### Screen of films that contain aluminium by ionisation energy

For 9 films that contain aluminium, the question is which one has an ionisation energy of 5.957 eV, give or take 0.030 eV. The ionisation energy of each candidate is calculated in turn with HSE06 in VASP 6.6.1. The geometries come from an earlier relaxation with PBEsol.

From earlier calculations, the candidates have the following values of the band gap.

| candidate | crystal structure | film | band gap (eV) |
|---|---|---|---|
| AlGaInAs3(11-20) | P3m1 | 6.2 Å | 0.9 |
| Al4GaAs5(100) | I-4 | 9.0 Å | 1.1 |
| Al2AsP(11-20) | R3m | 7.9 Å | 1.9 |
| Al4C3(11-20) | R-3m | 6.7 Å | 2.2 |
| Al2O3(0001) | R-3c | 8.7 Å | 6.4 |
| AlBN2(11-20) | P3m1 | 4.3 Å | 3.1 |
| Al2Ga2InP5(100) | I-4m2 | 7.8 Å | 1.8 |
| Al5SbAs4(11-20) | R3m | 4.1 Å | 2.5 |
| AlSb(110) | – | 13 Å, Sb at the surface | 1.2 |

Among films that contain aluminium, a larger band gap has mostly gone with a higher ionisation energy in earlier results, and the search uses this as a guide. The search begins with Al4GaAs5(100), which gives 5.276 eV. Since the value is below the target, a candidate with a larger band gap is chosen: Al5SbAs4(11-20), at 2.5 eV. Its result is 5.976 eV. This crystal is the one that was looked for, found after two runs.